For Rh (fcc), the question is which pressure gives a Drude plasma energy of 10.49 eV, with a tolerance of 0.02 eV. The runs use WC in FLEUR MaX-R8.1. Structural relaxation was done beforehand with PBEsol, a different method from that of the calculations themselves. Calculations are available only at 0, 4, 8 and 12 GPa.

A first run at 0 GPa yields 10.23 eV. The search began at the end of the range of settings, where the result came out too low. This leaves settings on one side only. With 4 GPa the calculation gives 10.36 eV. On a straight line through the last two runs, the target falls at roughly 8.0 GPa. The next run is therefore at 8 GPa, which gives 10.48 eV. Since the value is now within the tolerance, no further runs are needed. The search took three runs in all.